This search looks for the pressure that brings the density of states near the Fermi level of Ti5Se4 (I4/m) to 0.731 states/eV per atom (tolerance 0.004 states/eV per atom). Calculations use LDA+SOC in the unnamed code. Structures come from an earlier relaxation with r2SCAN. The available settings are limited to 0, 2.5, 5 and 7.5 GPa, and the answer must be sought among these.

We started at 0 GPa and got 0.767 states/eV per atom.

Since the first run already used an extreme setting and its value was too high, the search can only move one way. 5 GPa is next and gives 0.705 states/eV per atom.

From a straight line through the two latest results, the target should be near 2.9 GPa. At 2.5 GPa, the closest option, the result is 0.733 states/eV per atom.

Close enough to 0.731 states/eV per atom, so we're done.